Which of the films that contain magnesium has the wanted ionisation energy

The task is to find, among 8 films that contain magnesium, one whose ionisation energy is 3.899 eV, within 0.070 eV. I calculate candidates one by one with PBE+rVV10L in VASP. The geometries are those relaxed with PBEsol, a separate step with another method. The table below lists the band gap of each candidate from earlier calculations.

| candidate | crystal structure | film | band gap (eV) |
|---|---|---|---|
| KMgBi(100) | – | 7 Å, K at the surface | 0.3 |
| SrMg4PbC2O2(11-20) | – | 8 Å, Pb at the surface | 0.5 |
| Mg2ZnO3(10-10) | P-3m1 | 5.2 Å | 1.3 |
| MgZr2O5(001) | Cmcm | 15.6 Å | 3.7 |
| KMg3Tl2Bi3(100) | – | 7 Å, Tl at the surface | 0.2 |
| MgSnN2(11-20) | R3m | 6.8 Å | 0.4 |
| MgGeO3(0001) | R-3 | 18.3 Å | 3.8 |
| MgTiBi2O6(11-20) | R-3 | 11.3 Å | 2.0 |

Among films that contain magnesium, a larger band gap mostly goes with a higher ionisation energy, according to earlier results. That guides which candidate I try.

I start with MgZr2O5(001), which gives 5.366 eV. Since the result lies above the target, I pick SrMg4PbC2O2(11-20), whose band gap is smaller at 0.5 eV. It gives 3.930 eV. This lies within the tolerance, so the search ends with this crystal after two runs.